This entry records a search among 16 crystals that contain barium for one with a longitudinal speed of sound of 2.7 km/s, within 0.1 km/s. Candidates are calculated one after another with MACE-MPA-0, using MACE 0.3.16. The mean nearest-neighbour distance of each candidate, known from earlier calculations, is listed below.

```
candidate              mean nearest-neighbour distance (Å)
Ba4BiPO (I4mm)                                        2.89
Ba4NaBi3O (I4/mcm)                                    2.92
BaSrPb2O6 (P4/mmm)                                    2.33
BaZrSi2 (Amm2)                                        2.76
BaSr2Ti3O9 (P-3m1)                                    2.14
BaTaAlPbO6 (F-43m)                                    2.15
BaSrZrRuO6 (Pmmm)                                     2.21
BaSrHfNbO6 (Pmmm)                                     2.24
BaLi4Se2I2 (P4/mmm)                                   2.78
Ba3Sc2O6 (I4/mmm)                                     2.23
BaAl2SnO6 (R3)                                        2.00
Ba2NbPbO6 (P4/mmm)                                    2.27
BaSrZrPbO6 (P4_2/mmc)                                 2.29
BaZrAl8 (C2/m)                                        2.72
BaZrAl4Au4 (P4mm)                                     2.69
BaTiS3 (R3m)                                          2.51
```

Candidates are picked using a trend seen in earlier results for crystals that contain barium, where a larger mean nearest-neighbour distance mostly goes with a lower longitudinal speed of sound.

First, BaSrHfNbO6 is calculated: 6.2 km/s. Too high, so Ba4NaBi3O is chosen next for its larger mean nearest-neighbour distance of 2.92 Å. Its result is 2.7 km/s. The search is complete after two runs, as this is the crystal sought.